Which of 11 crystals of space group R3m that contain chlorine has a volume per atom of 22.420 Å³, within 0.600 Å³? Candidates are calculated one at a time with PET-MAD-S 1.6+D3(BJ) in UPET.

The mean atomic mass of each candidate is already known and is listed below.

| candidate | mean atomic mass (u) |
|---|---|
| KLaBr2Cl2 | 68 |
| BaSrCa2N2Cl2 | 51 |
| KLaBr3Cl | 76 |
| SrCaNCl | 44 |
| ZrHfN2Cl2 | 61 |
| LiYPCl | 41 |
| AgBiPCl | 96 |
| Sr2IBrCl2 | 75 |
| CuHClF | 30 |
| BaCaNCl | 57 |
| KLaBrCl3 | 61 |

Among crystals of space group R3m that contain chlorine, a higher mean atomic mass mostly goes with a larger volume per atom. This is known from earlier results. We use it to choose the next candidate. The first calculation, for KLaBr3Cl, gives 33.358 Å³. The result is above the target. A lower mean atomic mass is chosen next: SrCaNCl, with 44 u, which gives 20.674 Å³. The last two results, joined by a straight line, point to a mean atomic mass of about 48 u. BaSrCa2N2Cl2 is nearest among those left (51 u) and gives 21.618 Å³. Drawing a straight line through the last two results gives a mean atomic mass near 57 u. BaCaNCl, with a mean atomic mass of 57 u, is the nearest candidate left and yields 22.636 Å³. This value is within the tolerance. The search ends with this crystal, after four runs.